### Finding the thickness of a film with (110) faces at which MgO (rock salt) reaches a given electron affinity

At what thickness of a film with (110) faces does the electron affinity of MgO (rock salt) reach 2.502 eV, to within 0.010 eV? We answer this with calculations using PBEsol in GPAW. Only the settings 4.5, 8.9, 13.4 and 17.9 Å are open to calculation, so the search proceeds over this list alone.

We begin at 17.9 Å and obtain 2.472 eV. The first run sat at the very edge of the available settings, and its value came out too low. That leaves only one direction in which to move, so the next run uses 8.9 Å. The result is 2.594 eV. With the target bracketed by the runs at 8.9 Å and 17.9 Å, we take 13.4 Å as the next setting and find 2.501 eV. This falls within the tolerance, and with it the search ends after three runs in all.